We look for the share of Rh replaced by Cu that gives Rh (fcc) a bulk modulus of 300 GPa, within 7 GPa. Each run is a PBEsol calculation in VASP. Runs were possible at a fixed set of settings only. These were 0, 25, 50, 75 and 100 %.

We start at 100 %. The result is 165 GPa. With 50 %, the value is 220 GPa. This setting comes next because the first run, at one end of the range, gave a value that was too low. Only one side was left to try. Right direction, too small a step. At 0 %, further on, the result is 296 GPa. That is within the tolerance, and the search ends.